## Searching over strain along [1-100] under uniaxial stress for a target density in NbN (NiAs type)

Here we search for one setting. What strain along [1-100] under uniaxial stress brings the density of NbN (NiAs type) to 8.611 g/cm³? We accept any result within 0.007 g/cm³. The runs use the unnamed code with HISS. The answer must come from the settings we can actually run. Those are -1.5, -0.75, 0, +0.75 and +1.5 %, and only those.

First try: +1.5 %. This gives 8.487 g/cm³.

We are too low at the moment. Recall that stretching a crystal usually lowers its density. This points us to +0.75 %, which gives 8.523 g/cm³.

A linear estimate from the last two runs puts the target near −1.08 %. We take the closest setting we have, −0.75 %. The result is 8.595 g/cm³.

That step helped, but not enough. We take the next one in the same direction, to −1.5 %. It returns 8.632 g/cm³.

None of the settings gives a result within the tolerance. The target of 8.611 g/cm³ is bracketed by the neighbours −1.5 % and −0.75 %. Of these, −0.75 % comes closest, with 8.595 g/cm³. If we join the two results by a straight line, the target sits at about −1.07 %.